A crystal with a set electron affinity among films with (111) faces that contain germanium

Candidates: 8 films with (111) faces that contain germanium. Wanted: an electron affinity of 2.93 eV, tolerance 0.09 eV. The electron affinity is computed candidate by candidate with PBEsol in VASP.

The mean nearest-neighbour distance of each candidate is known from earlier calculations. The table below lists them.

```
candidate,crystal structure,film,mean nearest-neighbour distance (Å)
Ge3Cl(111),–,"10 Å, H-capped, Cl at the surface",2.303
Ge4F(111),–,"13 Å, H-capped, F at the surface",2.168
Ge3Br(111),–,"10 Å, H-capped, Br at the surface",2.383
Ge4Br(111),–,"13 Å, H-capped, Br at the surface",2.398
Mg2Ge(111),antifluorite,14.7 Å,2.725
Ge4Cl(111),–,"13 Å, H-capped, Cl at the surface",2.334
Ge3F(111),–,"10 Å, H-capped, F at the surface",2.097
Mg4Be2Ge3(111),–,"11 Å, Be at the surface",2.681
```

Known trend for films with (111) faces that contain germanium: as mean nearest-neighbour distance rises, electron affinity mostly falls. The choice of candidates follows this.

The search starts with Ge4Cl(111), which gives 5.63 eV.

The value is too high, so the search moves to a larger mean nearest-neighbour distance. Mg2Ge(111) has 2.725 Å, and its result is 2.93 eV.

This is the crystal that was looked for. The search ends here.